Goal for MgZnO2 (P-6m2): find the strain along [1-100] under uniaxial stress that gives a maximum zone-centre phonon frequency without LO shift of 477 cm⁻¹, to within 1 cm⁻¹. Runs are done in UPET 0.3.1 at the PET-OMat-S level. The available settings are -2, -1, 0, +1 and +2 %, and no others can be run.

Beginning with 0 %, the value comes out at 487 cm⁻¹. The value is above the target. To learn the direction, +2 % is tried next and gives 477 cm⁻¹. This meets the target of 477 cm⁻¹. Search ends.